At which strain along [0001] under uniaxial stress does HfN (NiAs type) have a volume per atom of 11.44 Å³? A deviation of up to 0.01 Å³ is accepted. The search uses HISS calculations run in the unnamed code. Only the settings -2.25, -1.5, -0.75 and 0 % are available for runs.

The first run is made at 0 %. It gives 11.50 Å³.

The last result was too high. It follows from physics that stretching a crystal usually gives it more volume. The search accordingly proceeds to -0.75 %. The run gives 11.44 Å³. The condition is fulfilled. No further runs are needed.